### Finding a chosen band gap in one of the crystals of two elements

Search over 9 crystals of two elements. Target band gap: 3.60 eV within 0.08 eV. Each candidate is a separate B3LYP calculation in the unnamed plane-wave code.

The mean atomic mass is already known for every candidate:

| candidate | structure | mean atomic mass (u) |
|---|---|---|
| Na2O | antifluorite | 21 |
| NiF2 | rutile | 32 |
| Li2S | antifluorite | 15 |
| HgF2 | fluorite | 80 |
| Rb2S | antifluorite | 68 |
| K2S | antifluorite | 37 |
| SiO2 | P4_12_12 | 20 |
| Na2S | antifluorite | 26 |
| TlI | CsCl type | 166 |

Among crystals of two elements, a higher mean atomic mass mostly goes with a smaller band gap. This is known from earlier results. The search uses it to pick candidates.

Starting candidate: TlI, with 2.76 eV.

Too low. So the next pick has a lower mean atomic mass. HgF2, with 80 u, gives 3.08 eV.

The result is below the target. K2S has a lower mean atomic mass (37 u) and is tried next. It gives 3.56 eV.

This is the crystal the search was for. The search ends.